### Progress on screening films that contain oxygen by electron affinity

Which of these 11 films that contain oxygen has an electron affinity of 6.161 eV, within 0.080 eV? We calculate the electron affinity one candidate at a time with PBEsol in SIESTA 5.4.2. Before these calculations, we relaxed all structures with PBE. We already have the band gap for all candidates from earlier work, as follows.

| candidate | crystal structure | film | band gap (eV) |
|---|---|---|---|
| In2O3(010) | Pbcn | 11.2 Å | 0.2 |
| ZrTiO4(100) | C2/m | 10.3 Å | 1.9 |
| SrSnO3(100) | Pnma | 11.6 Å | 1.1 |
| AlInCdO4(11-20) | R3m | 6.7 Å | 1.2 |
| ZnWO4(001) | P2/c | 10.0 Å | 3.1 |
| In2Ge2O7(110) | C2/m | 15.9 Å | 1.3 |
| Ta2O5(010) | Pmmn | 6.6 Å | 1.7 |
| InCu3O2(0001) | R-3m | 13.1 Å | 0.4 |
| ZrGeO4(100) | I-4m2 | 3.9 Å | 3.0 |
| Sr2ZrTiO6(100) | I4/m | 5.7 Å | 3.5 |
| AlGaO3(100) | C2/m | 17.7 Å | 2.9 |

For films that contain oxygen, past results suggest that a smaller electron affinity usually comes with a larger band gap. We pick candidates with that in mind.

We began with ZrTiO4(100), whose electron affinity comes out at 3.947 eV.

Since we fell short, the next candidate is In2O3(010), whose band gap is smaller at 0.2 eV. It comes out at 6.142 eV.

So this is the crystal we were looking for, and the search ends after two runs.